# Which of the crystals of three elements reaches the wanted density

Target: a density of 6.74 g/cm³ ± 0.20 g/cm³, among 11 crystals of three elements. Each density is calculated individually with MACE-MPA-0 in MACE 0.3.16. The mean atomic mass is available for each candidate beforehand:

| candidate | mean atomic mass (u) |
|---|---|
| NbCo3Ru2 (P3m1) | 78.6 |
| In2Ni3Sn (P6/mmm) | 87.4 |
| ScAlN2 (P-3m1) | 25.0 |
| Al2In3N5 (Imm2) | 46.8 |
| VBO3 (R-3c) | 21.9 |
| AlIn3N4 (Pmmm) | 53.4 |
| Co5Cu2Ag (Pm) | 66.2 |
| Zr3Mo2Si3 (P6_3/mcm) | 68.7 |
| Na4CuO3 (Cc) | 25.4 |
| In2TeS (R-3m) | 97.3 |
| NiPdGe (P6_3/mmc) | 79.2 |

Among crystals of three elements, a higher mean atomic mass has mostly gone with a higher density in earlier results. The search uses this to pick candidates.

Starting with In2Ni3Sn, we obtain a density of 8.30 g/cm³. Too high. The next candidate, Zr3Mo2Si3, has a lower mean atomic mass of 68.7 u and gives 6.70 g/cm³. It is the crystal that was looked for, found after two runs.